Here 9 crystals that contain caesium are searched for a minimum direct gap of 10.5 eV, within 0.2 eV. G0W0@LDA runs in ABINIT take them one after another. All crystals were relaxed with PBE first.

The mean atomic mass is already known for every candidate:

| candidate | mean atomic mass (u) |
|---|---|
| CsRbCl2 (P4/mmm) | 72.3 |
| CsCl (CsCl type) | 84.2 |
| CsPbBr3 (cubic perovskite) | 116.0 |
| CsF (rock salt) | 76.0 |
| CsCdCl3 (cubic perovskite) | 70.3 |
| CsCl (rock salt) | 84.2 |
| CsMgF3 (cubic perovskite) | 42.8 |
| CsBr (rock salt) | 106.4 |
| CsTlIBr (P4/mmm) | 136.0 |

Among crystals that contain caesium, those with a higher mean atomic mass mostly have a smaller minimum direct gap, according to earlier results. The choice follows that.

First up: CsTlIBr. Result: 4.4 eV.

Too low. A crystal with a lower mean atomic mass comes next: CsRbCl2, at 72.3 u. It gives 7.4 eV.

Below target, so CsMgF3 is chosen for its lower mean atomic mass of 42.8 u. It yields 10.4 eV.

With this result, the crystal sought is identified.